At which strain along [11-20] under uniaxial stress does the volume per atom of ZnGaTlO4 (R3m) reach 12.301 Å³, within 0.006 Å³? This section answers the question with PET-OMAD-S calculations in UPET. Keep in mind that the settings are fixed in advance. Only -2, -1, 0, +1 and +2 % can be used.

The first run, at 0 %, gives 12.250 Å³.

At this point the value is too low. It is known that stretching a crystal usually gives it more volume, so the search moves to +2 %. The result there is 12.312 Å³.

Between 0 % and +2 %, the value passes the target. So the next run is at +1 %, and it yields 12.282 Å³.

The target 12.301 Å³ lies between the results for +1 % and +2 %, which are neighbouring settings, but neither result is within the tolerance. The closest is +2 %, with 12.312 Å³. A straight line between the two results reaches the target at about +1.6 %.